To see where the volume per atom of Mg2ZrO4 (Imma) comes to 12.38 Å³ within 0.01 Å³, I varied the strain along [010] under uniaxial stress and calculated each case with MACE-MPA-0 in MACE. The settings available to me are 0, +1, +2 and +3 %, and nothing in between.

At +2 %, the first result was 12.33 Å³. The last result was too low, and since stretching a crystal usually gives it more volume, +3 % was the sensible next setting. That run gave 12.38 Å³. With 12.38 Å³ at +3 %, the target of 12.38 Å³ is met. Altogether that was two runs.